## Finding the pressure that gives LiZnP (half-Heusler) a chosen change in volume per atom

The aim here is to find the pressure at which the change in volume per atom of LiZnP (half-Heusler) reaches -7.068 %, to within 0.400 %. This was done with calculations using r2SCAN in VASP 6.6.1. It should be said that runs could only be carried out at 3, 6, 9 and 12 GPa, and no intermediate settings were considered.

Starting at 12 GPa gives a value of -12.207 %.

The first run used the setting at one end of the available range, and the value it gave was too low. This meant that only the settings on one side of it were left to try, so the next run used 6 GPa, which gave -7.159 %. Since this is within the tolerance, the search stopped at this point, having taken two runs.